## Determination of the strain along [0001] under uniaxial stress that gives AlBAsN (R3m) a specified band gap

The objective is a band gap of 0.76 eV for AlBAsN (R3m), to within 0.01 eV, by adjusting the strain along [0001] under uniaxial stress. Each run is an SCAN calculation in VASP 6.6.1. Only the following settings can be evaluated: -3, -2, -1 and 0 %.

The first run, at -2 %, gives 0.70 eV.

With the value too low and only one run available, the correct direction is unknown. A run at -3 % gives 0.76 eV. The result agrees with the target of 0.76 eV within the tolerance, so no further runs are needed.